## Locating the pressure at which SiPbAsP (R3m) attains a prescribed lattice parameter c

The question here is at which pressure the lattice parameter c of SiPbAsP (R3m) reaches 27.304 Å, within 0.050 Å, and calculations with LDA in SIESTA 5.4.2 are used to answer it. The calculations, however, can be carried out only at the settings 0, 2, 4 and 8 GPa, and the answer must therefore be sought among these values.

The search opens with a run at 8 GPa, which gives 26.374 Å. It is known that pressure usually shortens the lattice parameters. With the current value too low, this fixes the side on which the search must continue, and the run with 2 GPa returned 26.964 Å. Taking the last two results as lying on a straight line gives an estimate of about -1.5 GPa for the target. The closest setting available is 0 GPa, where the calculation gives 27.279 Å. That is close enough to 27.304 Å, so no further run is needed.